A search among selenium-doped crystals that contain sulfur for a given substitution energy

We look among 12 selenium-doped crystals that contain sulfur for one with a substitution energy of 0.53 eV, within 0.09 eV. The substitution energy is calculated for one candidate at a time, with PBEsol in the unnamed code.

The table lists the change in volume per atom of each candidate, taken from earlier calculations.

```
candidate	crystal structure	defect	change in volume (%)
Cu2PS4	I-42m	Se-doped, cell of 56 atoms	0.7
CuBS2	I-42d	Se-doped, cell of 32 atoms	1.2
ZnAg2SiS4	Pc	Se-doped, cell of 32 atoms	0.9
ZnCd2Hg3Te3S3	Cm	Se-doped, cell of 36 atoms	0.7
Ga2S3	P6_1	Se-doped, cell of 30 atoms	0.7
CuInS2	I-42d	Se-doped, cell of 32 atoms	2.0
Zr2S	CdI2 type	Se-doped, cell of 27 atoms	1.0
In2S3	R-3c	Se-doped, cell of 40 atoms	0.7
SrS	rock salt	Se-doped, cell of 54 atoms	0.4
CdHgTeS	R3m	Se-doped, cell of 28 atoms	-1.4
NbSnS2	P6_3/mmc	Se-doped, cell of 32 atoms	0.7
Cu3PS4	Pmn2_1	Se-doped, cell of 32 atoms	1.1
```

In earlier results for selenium-doped crystals that contain sulfur, a higher substitution energy mostly comes with a larger change in volume per atom. Candidates are chosen with this in mind.

We start with Se-doped ZnCd2Hg3Te3S3. It gives −0.05 eV. Since the value is too low, we try Se-doped CuBS2. Its change in volume per atom of 1.2 % is larger. The result is 0.69 eV. Linear estimate: a change in volume per atom of about 1.1 %. Nearest remaining candidate: Se-doped Cu3PS4, at 1.1 %. Result: 0.50 eV. This crystal matches the target of 0.53 eV. No further candidates are needed.